**Determination of the biaxial strain in the (0001) plane at which SiC (P3m1) attains a prescribed mean nearest-neighbour distance**

Calculations with r2SCAN, performed with the unnamed plane-wave code, are used to establish at which biaxial strain in the (0001) plane the mean nearest-neighbour distance of SiC (P3m1) comes to 1.895 Å within 0.001 Å. The settings open to calculation are restricted to -2.4, -1.2, 0, +1.2 and +2.4 %.

The first run, at 0 %, gives 1.885 Å. Because the current result is too low and stretching a crystal usually moves its atoms apart, the search proceeds to +2.4 %. The value found there is 1.895 Å. With this result the target of 1.895 Å is reached within the tolerance, and the search is ended.